Identification of a crystal with a specified transverse speed of sound among crystals of space group R3m

This record covers a search among 10 crystals of space group R3m for a transverse speed of sound of 2.96 km/s within 0.10 km/s. The transverse speed of sound of each candidate was calculated individually, using PET-OMat-S in UPET 0.3.1. The candidates and their known mean atomic mass were as follows.

```
candidate   mean atomic mass (u)
AgSbS2                     73.44
Sc2AlGa2N5                 32.64
LaCe2Ir9                  179.09
Ga5As4P                    67.93
TiTaNb2Ni8                 73.68
NbSi4C5                    26.53
In7As3P4                   82.31
MgTe                       75.95
Ga4SbAs2P                  72.68
ScIn3Pt2                  129.93
```

The candidates were ordered using a trend found in earlier results for crystals of space group R3m: those with a higher mean atomic mass mostly had a lower transverse speed of sound.

A first calculation for MgTe returned 1.73 km/s.

With the result too low, the search moved to a lower mean atomic mass: NbSi4C5 (26.53 u), which gave 5.00 km/s.

By linear estimate, the target corresponded to a mean atomic mass of about 57.36 u. Ga5As4P was the closest remaining match at 67.93 u and gave 2.86 km/s.

This crystal satisfied the criterion, and the search was closed.